At which pressure does the Fermi velocity of NiSi2 (fluorite) come to 6.57 ×10⁵ m/s, within 0.02 ×10⁵ m/s? This was answered with PBE calculations in VASP. Runs were possible only at 0, 4, 8 and 12 GPa.

Run 1 was made at 12 GPa and gave 6.42 ×10⁵ m/s.

Since the opening run sat at the edge of the available settings and came out too low, only one direction was left to search. 8 GPa followed and returned 6.56 ×10⁵ m/s.

That met the target of 6.57 ×10⁵ m/s within the tolerance, which closed the search.